**Screening crystals that contain arsenic for a specified minimum direct gap**

A crystal with a minimum direct gap of 1.68 eV, within 0.10 eV, was sought among 13 crystals that contain arsenic. The minimum direct gap was calculated for one candidate after another with r2SCAN in GPAW. Before these calculations, the structures were relaxed with PBE.

The mean atomic mass is already known for every candidate and is listed below:

| candidate | mean atomic mass (u) |
|---|---|
| Al2GaAsP2 (Cm) | 43 |
| PbAs2O6 (P-31m) | 50 |
| GaInAsP (R3m) | 73 |
| AlAsO4 (I-4) | 28 |
| Zr4Co4Sb3As (P-43m) | 87 |
| Al2InAs3 (Cmc2_1) | 66 |
| AlGa3AsP3 (Cm) | 50 |
| RuAsP (Pmn2_1) | 69 |
| Al2GaAs3 (Imm2) | 58 |
| LiAsO2 (R-3m) | 28 |
| Al4SbAs3 (P-43m) | 57 |
| AlGaInAs3 (P3m1) | 73 |
| AlGaInAs3 (Imm2) | 73 |

Among crystals that contain arsenic, earlier results indicate that the minimum direct gap is mostly smaller where the mean atomic mass is higher. This served as a guide in the search. The first candidate taken was GaInAsP, and its minimum direct gap came out as 0.56 eV. Too low a result was obtained, and the next candidate, Al2GaAs3, was picked for its lower mean atomic mass of 58 u. Its result is 1.72 eV. This agrees with the target of 1.68 eV within the tolerance, and the search was concluded with this crystal. In total, two runs were made.